This search covers 13 films that contain oxygen. We seek an ionisation energy of 5.9 eV within 0.1 eV. Each candidate is calculated in turn with PBE in Quantum ESPRESSO.

The mean nearest-neighbour distance of the candidates, from earlier calculations, is listed below.

```
candidate         crystal structure    film  mean nearest-neighbour distance (Å)
ZnO(110)                zinc blende   8.2 Å                                 1.94
SiGeN2O(100)                   P2_1   9.7 Å                                 1.69
Cu3AgO2(0001)                  R-3m   6.2 Å                                 1.92
ZrO2(110)                  I4_1/amd   5.7 Å                                 1.97
SnSiO4(110)                I4_1/amd   4.6 Å                                 1.75
TiSnO4(010)                    Cmmm  10.1 Å                                 1.98
YScO3(100)                     Pnma  11.5 Å                                 2.09
LiBiO3(11-20)                  R-3c   5.5 Å                                 2.00
Hf2S3O(001)                    P2_1  13.1 Å                                 2.25
GeSnO4(010)                  P2_1/c   4.7 Å                                 1.89
Zn2CdO3(100)                     C2  15.3 Å                                 2.01
Mg2ZnCdO4(11-20)                R3m   6.2 Å                                 2.00
GeO2(100)                    rutile  20.1 Å                                 1.89
```

Among films that contain oxygen, those with a larger mean nearest-neighbour distance mostly have a lower ionisation energy, according to earlier results. The search uses this trend.

We start with ZrO2(110). It gives 6.7 eV. Since the value is too high, we try YScO3(100). Its mean nearest-neighbour distance of 2.09 Å is larger. The result is 5.9 eV. The result is close enough to 5.9 eV, so this is the crystal looked for.